At which biaxial strain in the (100) plane does the strain normal to the plane of W2Se3S (Cm) reach -1.688 %, within 0.200 %? This was determined by r2SCAN+rVV10 calculations in VASP. Runs can be carried out at -3, -1.5, +1.5 and +3 % and at no other settings.

The value obtained at +1.5 %, the starting point, is -0.911 %. So far the value is too high. It is known that a crystal that is stretched in a plane usually gets thinner across it. The search therefore continues with +3 %, and the result is -1.818 %.

The tolerance is satisfied with this run, which concludes the search after two runs. An interpolation between the runs places the exact target of -1.688 % near +2.79 %.